Calculations with SevenNet-l3i5 in SevenNet were used to find the biaxial strain in the (11-20) plane giving Au (hcp) a maximum zone-centre phonon frequency without LO shift of 104.33 cm⁻¹, within 0.40 cm⁻¹. The set of settings was fixed in advance at -0.5, 0, +0.5 and +1 %, so runs could be made at these values only.

The run at 0 % came first and gave 107.35 cm⁻¹. Too high so far. One run alone could not show the direction, and a second was made at -0.5 %, with 109.98 cm⁻¹. The last two runs, joined by a straight line, met the target near +0.57 %. The next run used +0.5 %, as near as was available, and gave 104.53 cm⁻¹. This was within the tolerance, and the search ended after three runs.